### Matching a wanted minimum direct gap within a set of crystals that contain selenium

Target: a minimum direct gap of 0.21 eV, with a tolerance of 0.04 eV. Candidates: 10 crystals that contain selenium. Each is calculated in turn with PBE+D3 in CP2K. Below, each candidate appears with its mean atomic mass, which is already known.

```
candidate   structure  mean atomic mass (u)
MgZn3Se4           Cm                  67.0
InSeBr           Pnma                  91.2
Bi2Se2S          R-3m                 121.6
ZnCdSe2         P-4m2                  83.9
K5AgSe3         P-62m                  60.0
Cd3SeS2            C2                  80.1
AlGa2InSe6         Cm                  75.5
ZnSe           P6_3mc                  72.2
GaAgSe2         I-42d                  83.9
Cd2TeSe          P3m1                 107.8
```

Earlier results for crystals that contain selenium show that those with a higher mean atomic mass mostly have a smaller minimum direct gap. We use this to guide the choice.

For Bi2Se2S, the first crystal calculated, the minimum direct gap is 0.16 eV.

The result is below the target, which points to a crystal with a lower mean atomic mass. For Cd2TeSe, with a mean atomic mass of 107.8 u, the value obtained is 0.20 eV.

The result is close enough to 0.21 eV, so we have found the crystal we were after.